Screening crystals of space group Pm-3m for density

Among 15 crystals of space group Pm-3m, one with a density of 3.3 g/cm³ within 0.3 g/cm³ is sought. Candidates are calculated one after another using PET-OMat-S in UPET 0.3.1. For each candidate, the mean atomic mass is available in advance:

| candidate | mean atomic mass (u) |
|---|---|
| Al4TeS3 | 41.46 |
| Ni3NCl3 | 42.35 |
| Ba4TeSe3 | 114.23 |
| Sc3InN4 | 38.21 |
| Hf3VN4 | 80.31 |
| La3ScBr3 | 100.20 |
| K8SeS3 | 40.66 |
| Mg4SO3 | 22.16 |
| Mg3PbSe4 | 74.50 |
| SrEu3O4 | 75.94 |
| ZnRu3N | 76.52 |
| Ho3YN4 | 79.97 |
| Ti3AlC | 36.52 |
| YIn3N4 | 61.17 |
| Zr3HfN4 | 63.52 |

Earlier calculations on crystals of space group Pm-3m indicate that mean atomic mass and density mostly rise together: a higher mean atomic mass usually accompanies a higher density. The candidates are chosen accordingly.

Calculated first, Ti3AlC has a density of 4.2 g/cm³. The value lies above the target. The search therefore moves to Mg4SO3, with a lower mean atomic mass of 22.16 u, and obtains 3.1 g/cm³. This meets the target: Mg4SO3 gives 3.1 g/cm³. The search took two runs.